One at a time, 9 crystals that contain gold are calculated with PET-OMat-S in UPET 0.3.1 until one reaches a maximum zone-centre phonon frequency without LO shift of 202 cm⁻¹, within 7 cm⁻¹.

The candidates and their known mean atomic masses:

| candidate | structure | mean atomic mass (u) |
|---|---|---|
| CuAuSn2 | P-31m | 124 |
| ScAuO2 | R-3m | 68 |
| CuAuSn4Pb4 | C2 | 156 |
| Cu3AuCl4 | I4/mmm | 66 |
| InAu2Sb3 | Imm2 | 146 |
| CdAu3 | Cu3Au type | 176 |
| MgAuN | half-Heusler | 78 |
| MgAuP | P-62m | 84 |
| MgAuPd2 | P4_2/mmc | 109 |

For crystals that contain gold, earlier results show mean atomic mass and maximum zone-centre phonon frequency without LO shift mostly moving in opposite directions. A higher mean atomic mass therefore points to a lower maximum zone-centre phonon frequency without LO shift.

1. The first candidate is MgAuPd2, with a maximum zone-centre phonon frequency without LO shift of 307 cm⁻¹.
2. The value exceeds the target, which points to a higher mean atomic mass. InAu2Sb3, with 146 u, gives 155 cm⁻¹.
3. Linear estimate: a mean atomic mass of about 135 u. Nearest remaining candidate: CuAuSn2, at 124 u, giving 204 cm⁻¹.

The search ends here. This crystal meets the target of 202 cm⁻¹.